## Searching point defects in crystals that contain germanium for a given substitution energy

Target: a substitution energy of 4.7 eV, within 0.3 eV. Candidates: 15 point defects in crystals that contain germanium. Each is calculated in turn with MACE-MPA-0, using MACE.

Known changes in volume per atom of the candidates, from earlier calculations:

| candidate | crystal structure | defect | change in volume (%) |
|---|---|---|---|
| SiGe5N8 | R-3m | Al-doped, cell of 28 atoms | -0.4 |
| Si5Ge | P-3m1 | Al-doped, cell of 48 atoms | 0.4 |
| Si3Ge | P-4m2 | As-doped, cell of 32 atoms | -0.2 |
| TaGe2 | P6_222 | As-doped, cell of 27 atoms | 0.1 |
| SiGe3 | R3m | Sb-doped, cell of 28 atoms | 2.0 |
| Si2GeSnC2 | Imm2 | Ga-doped, cell of 30 atoms | -0.3 |
| SrAg2Ge2 | I4/mmm | Ba-doped, cell of 25 atoms | 1.3 |
| Zr2HfGeO8 | I-4 | N-doped, cell of 24 atoms | 1.0 |
| SiGe | R-3m | As-doped, −1% biaxial strain in the (0001) plane, cell of 28 atoms | 0.0 |
| Si5GeN8 | I-4 | Sb-doped, cell of 28 atoms | 4.7 |
| AuGe2SbTe5 | P3m1 | I-doped, cell of 36 atoms | 1.4 |
| CaCdGeP2 | P6_3mc | Al-doped, cell of 30 atoms | -1.8 |
| ZnGeN2 | Pna2_1 | Ag-doped, cell of 32 atoms | 1.2 |
| Ga4GeSb2Se | I-42m | Bi-doped, cell of 40 atoms | 0.5 |
| Ge3N4 | I-43d | Al-doped, cell of 28 atoms | -0.4 |

For point defects in crystals that contain germanium, a larger change in volume per atom has mostly gone with a higher substitution energy in earlier results, and the choice follows this.

For Al-doped Si5Ge, the first candidate, the substitution energy is 0.5 eV. The value falls short of the target, so the choice moves to a larger change in volume per atom. Sb-doped SiGe3 (2.0 %) gives 0.3 eV. Sb-doped SiGe3 moved the result away from the target, against the rule of thumb. So change in volume per atom is not all that counts. The search continues. Since the value is too low, the next candidate has a larger change in volume per atom: Sb-doped Si5GeN8, with 4.7 %. Result: 4.8 eV. This crystal meets the target 4.7 eV, and the search ends.